This search looked for a crystal among 10 crystals that contain silicon whose effective hole mass was 1.4 mₑ to within 0.1 mₑ. Each candidate was calculated separately with rev-vdW-DF2 in CP2K. Before these calculations, the structures had been relaxed with PBEsol. Earlier calculations had already given minimum direct gap for every candidate. These values are listed below.

```
candidate  structure  minimum direct gap (eV)
HfSiC2          P3m1                      0.8
TiSi2O6           C2                      4.4
TiSiC2          P3m1                      0.7
Si5GeN8           Pm                      4.4
Si3GeO8         Cmmm                      3.8
ZrSi2O6           C2                      5.3
Si4SnC5         P3m1                      2.5
Si3GeO8          R-3                      2.8
Si5Ge6Sn          Cm                      0.4
Si2SnO6           C2                      3.7
```

Candidates were picked using a trend seen in earlier results for crystals that contain silicon, where those with a larger minimum direct gap mostly showed a larger effective hole mass.

Starting with Si4SnC5, the result was 0.6 mₑ. The value was too low. The search moved to a larger minimum direct gap with Si3GeO8 (Cmmm) (3.8 eV), which gave 1.3 mₑ. With a result within the tolerance around the target of 1.4 mₑ, this crystal was taken as the match after two runs.